**Dependence of the mean nearest-neighbour distance of LaP (rock salt) on the pressure and search for a target value**

Runs at different values of the pressure were performed with PBEsol in the unnamed code in order to bring the mean nearest-neighbour distance of LaP (rock salt) to 2.905 Å, within 0.004 Å. Runs are possible at 0, 2, 4 and 8 GPa only, and no other settings were considered.

A first run at 0 GPa gives 2.989 Å.

It is known that pressure usually brings the atoms closer together. With the value so far too high, 2 GPa was therefore calculated next, giving 2.965 Å.

A linear estimate from the last two runs places the target at about 7.0 GPa. The calculation is therefore performed at 8 GPa, the closest available setting, and yields 2.904 Å.

This is within the tolerance of the target, 2.905 Å, and the search was ended after three runs.